Which of 12 crystals that contain ruthenium has a maximum zone-centre phonon frequency without LO shift of 585.4 cm⁻¹? A deviation of up to 10.0 cm⁻¹ is accepted. The maximum zone-centre phonon frequency without LO shift is computed with MACE-MPA-0 in MACE, for one crystal after another. The following table lists the mean nearest-neighbour distance of each candidate. These values come from earlier calculations.

```
candidate        structure  mean nearest-neighbour distance (Å)
Al3NiRhRu             P4mm                                2.549
V2RuMo             Heusler                                2.634
RuMo2Si6             P-3m1                                2.428
Co2Ni2Pt3Ru           P4mm                                2.614
Ni2Ru5Si2Ge2          P3m1                                2.464
Ti4NbRu5              P4/m                                2.661
NbRuSi        half-Heusler                                2.585
Hf2RuC            P6_3/mmc                                2.399
RuBiO3                 R3m                                2.081
Ni3Ru4              I4/mmm                                2.590
BaRu2PbO6           P4/mmm                                2.169
Co2NiRuSi8          P4/mmm                                2.334
```

Among crystals that contain ruthenium, a larger mean nearest-neighbour distance mostly goes with a lower maximum zone-centre phonon frequency without LO shift. The search uses this to choose the next candidate.

1. The search starts with Al3NiRhRu. The result is 344.8 cm⁻¹.
2. The target is higher than this result. The next choice is BaRu2PbO6, whose mean nearest-neighbour distance is smaller, at 2.169 Å. It gives 591.3 cm⁻¹.

The target of 585.4 cm⁻¹ is met by this crystal. The search stops after two runs.